Our task is to find the thickness of a film with (110) faces at which AgGaS2 (I-42d) has an electron affinity of 4.39 eV, within 0.02 eV. Calculations with PW91, run in GPAW, will answer it. The atomic positions and cell shapes come from an earlier relaxation with PBE. The choice is restricted to 4.1, 6.1, 8.2 and 10.2 Å, since these are the only settings at which a run can be made.

The first run, at 10.2 Å, gives 4.45 eV. Starting at an end of the range gave a value that was too high. That leaves a single direction to search in, and the next choice is 6.1 Å. It yields 4.13 eV. With the target between the values at 6.1 Å and 10.2 Å, the next setting is 8.2 Å. There we find 4.39 eV. That is close enough to the target of 4.39 eV, so we stop.